**Finding the biaxial strain in the (010) plane that gives Co5Re3 (Pmm2) a target volume per atom**

For Co5Re3 (Pmm2), the goal is a volume per atom of 12.19 Å³ within 0.04 Å³, and PBEsol calculations in VASP 6.6.1 are used to find the biaxial strain in the (010) plane that achieves it. Because the runs could be performed only at -2.4, -1.2, 0, +1.2 and +2.4 %, the search for the wanted value is restricted to these settings.

Starting at 0 %, the calculation returns 12.01 Å³.

The value so far was too low. Because stretching a crystal usually gives it more volume, the next run used +1.2 %, which gave 12.19 Å³. The value is therefore acceptable, and the search concludes after two runs in total.